Among 10 crystals of space group P6_3/mmc, one with a phonon-limited resistivity at 300 K of 21 μΩ cm, within 2 μΩ cm, is sought. Each candidate gets a separate PBEsol calculation in the unnamed plane-wave code. Earlier calculations provide these Drude plasma energies for the candidates:

| candidate | Drude plasma energy (eV) |
|---|---|
| Sc2In | 2.9 |
| Cu | 8.7 |
| Zr2S | 2.7 |
| CaIn2 | 2.5 |
| Ti2Ga | 3.6 |
| ReB2 | 6.1 |
| SrPtAs | 4.7 |
| Hf2S | 3.2 |
| OsB2 | 3.9 |
| Au | 8.7 |

For crystals of space group P6_3/mmc, earlier results show Drude plasma energy and phonon-limited resistivity at 300 K mostly moving in opposite directions. A higher Drude plasma energy therefore points to a lower phonon-limited resistivity at 300 K.

The first candidate is Au, with a phonon-limited resistivity at 300 K of 3 μΩ cm.

The value falls short of the target, which points to a lower Drude plasma energy. ReB2, with 6.1 eV, gives 6 μΩ cm.

Too low, so the search moves to a lower Drude plasma energy and takes SrPtAs (4.7 eV), which yields 52 μΩ cm.

The search closes here. From the results and the rule used to pick candidates, the wanted Drude plasma energy lies between 4.7 eV and 6.1 eV, and none of the untried crystals has a value in that range. Closest so far: ReB2, with 6 μΩ cm.